The task is to find a biaxial strain in the (001) plane for Zn8Cu5 (I-43m). At that biaxial strain in the (001) plane, the strain normal to the plane should be -0.89 %, within 0.09 %. Calculations with PET-OMat-S in UPET 0.3.1 answer this. The settings at which a calculation may be performed are restricted to -1, -0.5, +0.5 and +1 %.

The search begins at +0.5 %. There the value is -0.41 %. So far the result was too high. It is known that a crystal that is stretched in a plane usually gets thinner across it. That pointed to +1 % as the next setting. The run gave -0.84 %. This is within the tolerance. The search ends here.